At which pressure does the lattice parameter c of Zn (hcp) come to 4.768 Å, within 0.040 Å? Calculations with PBE, carried out in Quantum ESPRESSO 7.5, are used to answer this. Only the settings 0, 5, 10 and 15 GPa are available for the runs.

Starting at 0 GPa, the calculation gives 5.113 Å.
The current value is too high. It is known that pressure usually shortens the lattice parameters, so the search continues with 5 GPa, which yields 4.935 Å.
A straight line through the last two runs reaches the target at about 9.7 GPa. The nearest available setting is 10 GPa, which gives 4.780 Å.
This lies within the tolerance of the target value, and no further runs are needed.